The question is which of 8 crystals that contain nitrogen has a minimum direct gap of 3.56 eV, within 0.10 eV. I calculated the minimum direct gap with PBE in GPAW, one candidate at a time. The structures themselves come from an earlier relaxation with PBEsol, not with the method used here.

The mean atomic mass is already known for every candidate:

```
candidate  structure  mean atomic mass (u)
Al3BN4          C2/m                    18
Sc2AsN            Cm                    45
AlNO4            I-4                    17
Si2PbN4       P2_1/m                    46
Ga2AsN            Cm                    57
Ga4As2PN         I-4                    59
Y3GaN4          Cmmm                    49
Zr3Ge3N8          R3                    43
```

Earlier results for crystals that contain nitrogen show that a higher mean atomic mass mostly goes with a smaller minimum direct gap, so that's a useful guide for picking the next candidate. Ga2AsN comes first, at 0.50 eV. That's below the target. Next is Zr3Ge3N8, whose mean atomic mass is lower at 43 u, and it gives 2.39 eV. The value falls short, so the search moves to a lower mean atomic mass. Al3BN4, with 18 u, comes out at 3.19 eV. Too low. Moving to a lower mean atomic mass, the next candidate is AlNO4 (17 u), which gives 6.59 eV. After four runs, I have to report that the search came up empty. The results and the search rule both point to a mean atomic mass somewhere between 17 u and 18 u, and there's no untried candidate in that interval. Al3BN4's value of 3.19 eV was the nearest we got.